A target formation energy among crystals of space group Cmmm that contain rhenium

This search goes through 10 crystals of space group Cmmm that contain rhenium for a formation energy of -0.1592 eV/atom, within 0.0300 eV/atom. PET-OMat-S calculations in UPET treat one candidate at a time.

Each candidate's mean atomic mass, known beforehand, is given below.

```
candidate,mean atomic mass (u)
TaRe,183.58
YRh2ReSi2,89.52
YRu2ReSi2,88.90
YOs2ReSi2,118.62
NbRe,139.56
YFe2ReSi2,73.83
AgRe,147.04
AlRe2B2,84.20
YIr2ReSi2,119.29
VRe3,152.39
```

For crystals of space group Cmmm that contain rhenium, earlier results link a higher mean atomic mass to a higher formation energy in most cases, which helps pick the next candidate.

1. For YRh2ReSi2, the first candidate, the formation energy comes out as -0.7268 eV/atom.
2. Too low. Next comes AgRe, with a higher mean atomic mass of 147.04 u. Result: 0.6922 eV/atom.
3. A linear estimate from the last two results gives a mean atomic mass of about 112.53 u. The closest remaining candidate is YOs2ReSi2, with 118.62 u. It gives -0.3793 eV/atom.
4. The last two results, joined by a straight line, reach the target at a mean atomic mass of about 124.46 u. Of those left, YIr2ReSi2 (119.29 u) is closest. It gives -0.6599 eV/atom.
5. The result of YIr2ReSi2 is further from the target, not closer. So more than the mean atomic mass is at work. The search goes on. Since the value is too low, NbRe is tried next for its higher mean atomic mass of 139.56 u. It gives -0.1453 eV/atom.

That matches -0.1592 eV/atom within the tolerance. The search stops after five runs.